Among 9 crystals that contain aluminium, we want one whose minimum direct gap comes to 2.278 eV, within 0.080 eV. The calculations use PBE+D3 in SIESTA, one candidate at a time.

From earlier calculations we already know the volume per atom of each candidate. Here they are:

| candidate | structure | volume per atom (Å³) |
|---|---|---|
| AlIn2N3 | I-4m2 | 14.01 |
| InAlN2 | R3m | 13.21 |
| Ga3AlN4 | P3m1 | 11.40 |
| Lu2AlGaO6 | R3 | 10.91 |
| AlGa4As5 | I-4 | 23.60 |
| AlGaIn2P4 | Cm | 23.44 |
| AlGa4SbAs4 | I-4m2 | 24.75 |
| Al4Se3S | P3m1 | 24.59 |
| AlGa4Sb5 | I-4 | 29.80 |

Here is a helpful pattern from earlier results: among crystals that contain aluminium, the minimum direct gap mostly falls as the volume per atom rises. So we let the volume per atom guide our choice. We start with InAlN2. Its minimum direct gap comes out as 0.859 eV. That is too low, so next we try a crystal with a smaller volume per atom: Lu2AlGaO6, whose volume per atom is 10.91 Å³. It gives 4.200 eV. A straight line through the last two results puts the target at a volume per atom of about 12.23 Å³. Of the crystals left, Ga3AlN4 comes nearest, with 11.40 Å³, and it gives 2.260 eV. That is the crystal we wanted. The search ends here.